Finding the strain along [001] under uniaxial stress that sets the density of Ba3HfTi2O9 (Amm2)

At which strain along [001] under uniaxial stress does the density of Ba3HfTi2O9 (Amm2) reach 6.800 g/cm³, within 0.010 g/cm³? We answer this with r2SCAN calculations in VASP 6.6.1. The search is limited to -2.4, -1.2, 0, +1.2 and +2.4 %. Runs at other settings are not possible.

At -2.4 %, the first run gives 6.874 g/cm³. Because stretching a crystal usually lowers its density, a result that is too high calls for a move toward -1.2 %. That run gives 6.821 g/cm³. Still short of the target. We go on to 0 %, which gives 6.768 g/cm³. The search ends without a match. The target of 6.800 g/cm³ falls between the results for -1.2 % and 0 %, but both miss the tolerance. -1.2 % comes closest, at 6.821 g/cm³. Linear interpolation gives about -0.7 % for the target.